Problem: at which biaxial strain in the (001) plane does the volume per atom of InWO4 (Cmmm) reach 12.343 Å³, to within 0.020 Å³? We answer this with HSE06 calculations in the unnamed code. Keep in mind that calculations are available only at 0, +1, +2 and +3 %, so the answer has to be one of these settings.

We start at 0 % and obtain 11.940 Å³. So far the result is too low. Recall that stretching a crystal usually gives it more volume. Following that, we try +1 % next and obtain 12.069 Å³.

Drawing a straight line through the last two results, we expect the target at about +3.1 %. The nearest setting we can use is +3 %, and it gives 12.357 Å³. This meets the target of 12.343 Å³ within the tolerance, so no further runs are needed.